Here the pressure serves as the setting to be tuned. The goal is a mean nearest-neighbour distance of 2.6356 Å for WMoTe3Se (P3m1), within 0.0006 Å, as calculated with LDA in Quantum ESPRESSO 7.5. The available runs cover the settings 0, 1, 2 and 3 GPa. No other setting can be run.

The first run, at 0 GPa, gives 2.6438 Å.

It is known that pressure usually brings the atoms closer together. With the current value too high, this fixes the side on which the next setting lies. The run at 2 GPa gave 2.6357 Å.

This result lies within the tolerance, so the search ends here.